Target maximum atomic spin moment among crystals with the cubic perovskite structure

Among 8 crystals with the cubic perovskite structure, I search for a maximum atomic spin moment of 1.7 μB within 0.1 μB, using WC in FLEUR for one candidate after another. The calculations start from structures previously relaxed with PBEsol.

Earlier calculations provide the density of states near the Fermi level for each candidate, as follows.

```
candidate  DOS within 0.2 eV of the Fermi level (states/eV per atom)
KCoF3                                                          0.912
NdMnO3                                                         1.608
NdCrO3                                                         1.500
NiHgF3                                                         0.479
RuPbO3                                                         0.603
LaMnO3                                                         0.242
SrVO3                                                          0.311
KFeF3                                                          0.770
```

Earlier results for crystals with the cubic perovskite structure show that those with a higher density of states near the Fermi level mostly have a larger maximum atomic spin moment. I used this to choose among the candidates. I start with NdCrO3, whose maximum atomic spin moment comes out at 3.2 μB. To bring the value down, I pick KFeF3, with a lower density of states near the Fermi level (0.770 states/eV per atom), and get 3.6 μB. Contrary to the rule of thumb, KFeF3 took the value further from the target. The density of states near the Fermi level clearly does not decide everything, and I go on. Since the value is above the target, I choose SrVO3, whose density of states near the Fermi level is lower at 0.311 states/eV per atom. Its result is 0.0 μB. A straight line through the last two results puts the target at a density of states near the Fermi level of about 0.528 states/eV per atom. Of the remaining candidates, NiHgF3 comes nearest (0.479 states/eV per atom), and it gives 1.7 μB. So this crystal is the one I was looking for, found after four runs.